**Finding a crystal with the wanted ionisation energy among films with (001) faces**

Using LDA in Quantum ESPRESSO, we go through 9 films with (001) faces one at a time, looking for an ionisation energy of 4.66 eV within 0.10 eV.

From earlier calculations we already know the band gap of each candidate:

```
candidate      crystal structure              film  band gap (eV)
ZrO2(001)                 P2_1/c            10.3 Å          3.471
AlGaO3(001)                 C2/m             5.5 Å          2.119
AlGaInN3(001)               P2_1             9.8 Å          1.667
Al2O3(001)                  C2/m            16.3 Å          2.978
PbS(001)               rock salt             8.8 Å          0.801
MgTi2O5(001)                Cmcm            14.8 Å          2.282
WPbO4(001)                I4_1/a             5.8 Å          2.534
LiF(001)               rock salt             5.9 Å          7.149
SiGe(001)                   Pmma  16.5 Å, H-capped          0.670
```

Earlier results give a guide for films with (001) faces: when the band gap is larger, the ionisation energy is mostly higher as well.

1. We begin with AlGaO3(001), which gives 7.32 eV.
2. The value is too high. Going to a smaller band gap, the next candidate is SiGe(001) at 0.670 eV, giving 4.69 eV.

This crystal meets the target, and we stop after two runs.